Question: at which biaxial strain in the (11-20) plane does the volume per atom of Ir (hcp) reach 14.55 Å³, within 0.04 Å³? Answered by calculations with r2SCAN in VASP 6.6.1. Only the following settings are open for runs: 0, +1.2, +2.4 and +3.6 %.

First run at 0 %: 14.36 Å³.

With the value too low, +1.2 % is taken next, since stretching a crystal usually gives it more volume. Obtained: 14.58 Å³.

The target was 14.55 Å³, and this result is within tolerance. Done.